**On the strain along [0001] under uniaxial stress needed for a given mean nearest-neighbour distance in Ca2HN (P-3m1)**

Calculations with PET-OMat-S+D3(BJ) in UPET are used to find at which strain along [0001] under uniaxial stress the mean nearest-neighbour distance of Ca2HN (P-3m1) comes to 2.4262 Å, within 0.0009 Å. Runs could be performed at -3, -2, -1 and 0 % and at no other settings.

The search begins at 0 %, which gives 2.4437 Å. The value so far was too high. Since stretching a crystal usually moves its atoms apart, the next run moved to -2 %, which gave 2.4320 Å.

Drawing a straight line through the last two results puts the target near -3.0 %, so the next run is at -3 %, the closest setting available. It gives 2.4261 Å. That result is within the tolerance, and no further runs were needed.

For reference, the following table gathers every run described above in the sequence in which it was made.

```json
[
  {"strain (%)": 0, "mean nearest-neighbour distance (Å)": 2.4437},
  {"strain (%)": -2, "mean nearest-neighbour distance (Å)": 2.4320},
  {"strain (%)": -3, "mean nearest-neighbour distance (Å)": 2.4261}
]
```